Which biaxial strain in the (001) plane gives SiC (Cm) a volume per atom of 11.05 Å³, within 0.02 Å³? Runs with MACE-MPA-0 in MACE are used to find it. Runs are available only at 0, +1, +2 and +3 %.

Run one is at 0 % and gives 10.82 Å³.

So far the result is too low. Because stretching a crystal usually gives it more volume, the search moved to +2 %. That run gave 11.05 Å³.

This is within the tolerance of the target, so the search stops.